Target for NaLiSb2Se4 (Pmm2): a mean nearest-neighbour distance of 2.7738 Å, within 0.0005 Å. I change the strain along [001] under uniaxial stress and calculate each setting with PBE in the unnamed plane-wave code. I can only run the calculations at -1, 0, +1 and +2 %.

Starting at 0 %, I get 2.7771 Å. The value is above the target. To find out which way to move, I ran +2 %, which gives 2.7708 Å. By a straight line through the last two results, the target lies at about +1.0 %. I ran the nearest setting, +1 %, and got 2.7738 Å. Close enough to 2.7738 Å. Search done.